This section shows how the pressure needed for a lattice parameter b of 10.8297 Å in Co3RuSi8 (Cmmm) can be found by calculation. We accept a deviation of 0.0080 Å and use PBEsol in CP2K 2026.2. The available settings are limited to 0, 2.5, 5 and 10 GPa, and the answer must be sought among these.

Our starting point is 2.5 GPa, which gives 10.9473 Å. The value so far is too high. We know that pressure usually shortens the lattice parameters, so the next setting to try is 5 GPa. It gives 10.9050 Å.

If we draw a straight line through the last two runs, it meets the target at roughly 9.5 GPa. We therefore take the nearest available setting, 10 GPa, and obtain 10.8254 Å. This is within the tolerance of the target, so the search ends here after three runs.